## Matching a target effective electron mass within crystals of three elements

Target: an effective electron mass of 1.63 mₑ, within 0.03 mₑ, among 10 crystals of three elements. Candidates are computed in turn with r2SCAN in VASP.

Earlier calculations give the minimum direct gap of each candidate:

```
candidate	structure	minimum direct gap (eV)
ZrSnS4	Pc	0.996
MgCd2S3	P3m1	2.054
Ga2PN	Cm	0.336
ZrHfSe4	P2_1/m	1.012
NaMgBi	P4/nmm	0.781
K2TeI6	Fm-3m	1.832
LaTaO4	P2/c	4.658
Al7Sb2As5	R3m	1.075
Mg3PbS4	R3m	1.935
Cs2GeCl6	Fm-3m	2.662
```

The choice is guided by earlier results for crystals of three elements: a larger minimum direct gap has mostly come with a larger effective electron mass.

The search starts with Al7Sb2As5, which gives 0.34 mₑ.

Since the result falls short of the target, the next candidate is chosen with a larger minimum direct gap. This is LaTaO4, with a minimum direct gap of 4.658 eV, and its calculation yields 1.63 mₑ.

This crystal is the one the search was looking for.